The minimum direct gap is calculated with HSEsol in VASP for one candidate at a time, until one of 11 crystals that contain phosphorus gives 1.400 eV within 0.050 eV. Prior to these calculations, the structures had been relaxed with PBE. Each candidate is listed below together with its known mean atomic mass.

```
candidate	mean atomic mass (u)
Ga3As2P (I-4m2)	65
AlIn4P5 (R3m)	64
Ga3SbAsP (Cm)	73
GaInAsP (Pmm2)	73
AlIn2AsP2 (P3m1)	66
AlIn3As2P2 (Cm)	73
Al5As3P2 (R3m)	42
Ga2PN (P-4m2)	46
Ga4As3P (Amm2)	67
MgCuP (Pnma)	40
Al4As3P (Amm2)	45
```

In choosing among the candidates, use is made of the observation that, for crystals that contain phosphorus, a higher mean atomic mass mostly goes with a smaller minimum direct gap.

AlIn2AsP2 is calculated first, giving 1.189 eV.

Since the value is too low, AlIn4P5 is calculated next for its lower mean atomic mass of 64 u. The result is 1.482 eV.

A linear estimate from the last two results places the target near a mean atomic mass of 65 u. The closest remaining candidate, Ga3As2P at 65 u, yields 1.377 eV.

The search among the crystals ends here, since this one fulfils the condition.